Calculations with PBEsol in VASP are used to find the biaxial strain in the (0001) plane at which the strain normal to the plane of In2AsP (R3m) is 2.0 %, within 0.2 %. Only the settings -3, -1.5, +1.5 and +3 % are accessible to the calculations.

Starting at +1.5 %, the calculation returns -0.9 %. The current value is too low. It is known that a crystal that is stretched in a plane usually gets thinner across it. The search therefore moves to -3 %, which yields 1.9 %. Since this is within the tolerance, the search terminates here, having required two runs.